Among 12 crystals of four elements, which one has a mean nearest-neighbour distance of 2.7060 Å, within 0.0300 Å? To answer this, we calculate the mean nearest-neighbour distance with PBEsol in VASP 6.6.1, one candidate after another. Below, the candidates appear with their known mean atomic mass.

| candidate | structure | mean atomic mass (u) |
|---|---|---|
| Na2Mn2BiAs | P4mm | 73.29 |
| TaCo2Ru2W | Imm2 | 114.13 |
| Zr2HfNbSi4 | Pmmm | 70.77 |
| ScGe2SbTe2 | P4mm | 94.53 |
| ErYNi2Sb2 | P-4m2 | 102.85 |
| Mg2AlAgS4 | I-42m | 38.96 |
| KLiTiN2 | P-4m2 | 24.38 |
| Li6SbAsO8 | P2 | 22.89 |
| Al3B2As2N3 | R3m | 29.44 |
| ZnCdHg2Te4 | I-42m | 136.17 |
| Zn3Si2GeP6 | C2 | 42.57 |
| InBSbAs | P3m1 | 80.58 |

For crystals of four elements, earlier results indicate that the mean atomic mass and the mean nearest-neighbour distance tend to rise together. This informs which candidate to try.

The starting candidate is InBSbAs. The value obtained is 2.2862 Å. This is too low. The next candidate should have a higher mean atomic mass. We take ZnCdHg2Te4, with a mean atomic mass of 136.17 u. It gives 2.7056 Å. This is the crystal we were looking for.